**Matching a target density within crystals with the wurtzite structure that contain oxygen**

Question: which of 10 crystals with the wurtzite structure that contain oxygen has a density of 5.04 g/cm³, within 0.10 g/cm³? The density is calculated with PBE in the unnamed plane-wave code, one candidate at a time.

Below, the mean atomic mass of each candidate, known in advance.

```
candidate  mean atomic mass (u)
AlO                       21.49
MnO                       35.47
CoO                       37.47
PbO                      111.60
CaO                       28.04
CuO                       39.77
BeO                       12.51
CdO                       64.20
SnO                       67.35
ZnO                       40.69
```

The choice is guided by earlier results for crystals with the wurtzite structure that contain oxygen: a higher mean atomic mass has mostly come with a higher density. BeO comes first. Its density is 2.96 g/cm³. The result is too low. Next comes ZnO, whose mean atomic mass is higher (40.69 u). It gives 5.48 g/cm³. Linear estimate: a mean atomic mass of about 35.77 u. Nearest remaining candidate MnO (35.47 u), result 4.11 g/cm³. Since the result falls short of the target, the next candidate is chosen with a higher mean atomic mass. This is CuO, with a mean atomic mass of 39.77 u, and its calculation yields 5.71 g/cm³. The result is too high. Next comes CoO, whose mean atomic mass is lower (37.47 u). It gives 5.03 g/cm³. That matches the target of 5.04 g/cm³, so this is the crystal sought, found after five runs.